We want a crystal with a band gap of 1.87 eV, within 0.10 eV, from a list of 11 crystals that contain aluminium. Method: PBE, program: Quantum ESPRESSO 7.5, one candidate per run.

Below is the formation energy per candidate, as found in earlier calculations.

| candidate | structure | formation energy (eV/atom) |
|---|---|---|
| YAlGaN3 | Cm | -1.0909 |
| TaNbAl2O8 | Immm | -2.7958 |
| LaAlAu3Si | P2/m | -0.5535 |
| Al6AsP5 | R3 | -0.6050 |
| Al2GaIn2N5 | R3m | -0.5057 |
| ScAl3N4 | P-43m | -1.3673 |
| Sc2AlIn2BN6 | Cm | -0.7926 |
| AlGa2In2As5 | R3m | -0.3017 |
| Al5Sb4As | Imm2 | -0.2235 |
| YAl2BN4 | P3m1 | -0.8447 |
| Al2NiW | Heusler | -0.0082 |

In earlier results for crystals that contain aluminium, those with a higher formation energy mostly showed a smaller band gap. So we lean on the formation energy when choosing.

1. Starting with Al5Sb4As: 0.90 eV.
2. Below target. Next is YAl2BN4, with a lower formation energy (-0.8447 eV/atom). Result: 1.96 eV.

This one fits 1.87 eV within the tolerance, so the search ends here after two runs.